We need the share of Sn replaced by Ca that brings the volume per atom of SnSe (rock salt) to 27.178 Å³, within 0.090 Å³. Runs are made with vdW-DF3-opt2 in Quantum ESPRESSO 7.5. Results can be obtained only for 0, 25, 50, 75 and 100 %.

We begin at 50 % and get 26.382 Å³. The value is below target. To find the direction, we run at 75 %. Result: 25.900 Å³. A linear estimate puts the target near 9 %. The run at 0 %, the nearest available, gives 27.234 Å³. The target was 27.178 Å³. This result is within the tolerance, so the search stops.

Table of all runs, in the order performed:

| share replaced (%) | volume per atom (Å³) |
|---|---|
| 50 | 26.382 |
| 75 | 25.900 |
| 0 | 27.234 |